To determine the shear strain between [0001] and [1-100] that gives Zn (hcp) a Fermi velocity of 13.15 ×10⁵ m/s (within 0.05 ×10⁵ m/s), I performed calculations with PBE in VASP. Calculations are available only at the following settings: 0, +2.25, +4.5 and +6.75 %.

At 0 %, the starting point, the result is 13.92 ×10⁵ m/s. I began at one end of the range of settings, and the result there was too high. All remaining candidates lie on the opposite side, so the second run uses +4.5 %. It gives 13.14 ×10⁵ m/s.

This meets the target of 13.15 ×10⁵ m/s within the tolerance, which concludes the search. An interpolation between the runs puts the setting for exactly 13.15 ×10⁵ m/s at roughly +4.44 %.